### A target band gap among crystals that contain silver

There are 14 candidates, all crystals that contain silver. The goal is a band gap of 3.462 eV, with a tolerance of 0.100 eV. Calculations use HSE06 in VASP, one crystal at a time. All crystal structures come from an earlier relaxation with PBEsol. The mean atomic mass of all candidates is already at hand:

```
candidate              mean atomic mass (u)
K3Cr2AgO8 (P-3m1)                        33
ZnAg2SnS4 (Ama2)                         66
ZnAg2SnS4 (I-42m)                        66
Cd2Cu2Ag2GeSnSe8 (C2)                    87
Al2AgAuS4 (P222_1)                       61
CuAg2AsSe4 (Ama2)                        84
MgAg2SiTe4 (I-4)                         97
GaAgSe2 (Cm)                             84
Ag2ClF (P4/mmm)                          68
MgAg2SnS4 (I-4)                          61
MgAg2SiS4 (I-4)                          50
TaAgO3 (R-3c)                            67
AgMo2BiO8 (I-4)                          53
LiAgSnN2 (P-4m2)                         52
```

The choice is guided by earlier results for crystals that contain silver. There, a higher mean atomic mass usually means a smaller band gap.

Candidate one is ZnAg2SnS4 (I-42m). Result: 1.297 eV. That is too low. The next candidate has a lower mean atomic mass: K3Cr2AgO8, at 33 u. It gives 3.442 eV. This crystal fits the requirement. No further candidates are needed.